The task is to find the biaxial strain in its plane at which Al2SeS (single layer) has a mean nearest-neighbour distance of 2.378 Å, give or take 0.003 Å. We use PBEsol in VASP and try one setting after another. Only 0, +1.5, +3 and +6 % are available as settings for the runs, and any answer must be chosen from among them.

We begin with a first run at 0 %, which gives 2.347 Å. Since the result so far is too low and since stretching a crystal usually moves its atoms apart, the sensible next step is +1.5 %. Running it gives 2.361 Å. If we draw a straight line through the two most recent results, it meets the target near +3.3 %. We therefore run at +3 %, the closest available setting, and get 2.377 Å. This is close enough to 2.378 Å to count as a match, so no further runs are needed. In total we made three runs.